The question here is which of 9 films with (11-20) faces has an ionisation energy of 4.97 eV, within 0.08 eV. The ionisation energy is calculated one candidate at a time with PBEsol in Quantum ESPRESSO. The band gap of each candidate is already known from earlier calculations and is listed in the table below.

```
candidate	crystal structure	film	band gap (eV)
SrBi2O6(11-20)	P-31m	8.4 Å	0.731
Ca2BrCl3(11-20)	P-6m2	11.8 Å	4.162
AlIn3N4(11-20)	P3m1	5.1 Å	0.459
Y6Sc3Al3S4O14(11-20)	–	8 Å, S at the surface	3.103
Al4GaSb3P2(11-20)	R3m	8.3 Å	0.751
AlGa4P5(11-20)	R3m	3.8 Å	1.839
Mg3ZnO4(11-20)	R-3m	6.0 Å	1.496
In5As3P2(11-20)	R3m	4.2 Å	1.575
Zn4CdSe5(11-20)	R3m	4.0 Å	2.251
```

Among films with (11-20) faces, a larger band gap has mostly been found together with a higher ionisation energy in earlier results, so this helped decide which candidate to try next. Ca2BrCl3(11-20) is calculated first, with a result of 6.29 eV. The result lies above the target, so Zn4CdSe5(11-20) is tried next, as its band gap is smaller (2.251 eV). It gives 5.79 eV. Since the result is above the target, a crystal with a smaller band gap is chosen next. This is Al4GaSb3P2(11-20), whose band gap is 0.751 eV, and it gives 5.02 eV. With this value inside the tolerance, this crystal is the one that was looked for.